The task is to bring the film height of ZrSe2 (single layer) to 3.07 Å, within 0.01 Å, by changing the strain along the line at right angles to a shortest lattice vector under uniaxial stress. Each run is a PBEsol calculation in VASP 6.6.1. We can only run the calculation at 0, +1.5, +3 and +6 %. No other settings are available.

We begin with 0 % and obtain 3.16 Å. The first run already sat at an end of the range and came out too high. So the search can only move in one direction. We try +1.5 % next. It gives 3.14 Å. The linear estimate from the last two runs is about +6.8 %. The closest setting we can use is +6 %. There the result is 3.07 Å. It is within the tolerance. So three runs were enough to reach the target.